This brief records a search for the thickness of a film with (10-10) faces that brings the mean nearest-neighbour distance of CdSe (wurtzite) to 2.5768 Å, to within 0.0020 Å, using PET-MAD-S 1.6 as implemented in UPET 0.3.1. Only the settings 3.7, 7.5, 11.2 and 14.9 Å are accessible to the calculations.

Starting at 14.9 Å, the value obtained is 2.6131 Å.

An extreme setting was used for the first run, and the resulting value exceeded the target. The remaining settings all lie on one side of it. Of these, 7.5 Å came next and gave 2.5779 Å. With this result inside the tolerance, the search stops.